At which pressure does the minimum optical phonon frequency of Ni3Pt (Cu3Au type) come to 168.3 cm⁻¹, to within 0.5 cm⁻¹? This question is addressed through MEAM calculations carried out in LAMMPS. Runs are possible at 0, 2, 4, 6 and 8 GPa and at no other settings.

The initial run was made at 0 GPa and produced 161.1 cm⁻¹. The starting setting was the most extreme one available. Its value fell short of the target. Settings on the far side do not exist, so the search moved the other way. With 2 GPa, the value is 163.7 cm⁻¹. On a straight-line estimate through the last two results, the target lies at about 5.5 GPa. The next run was therefore made at 6 GPa, the nearest possible setting, and gave 168.6 cm⁻¹. The search is therefore complete, having required three runs in total.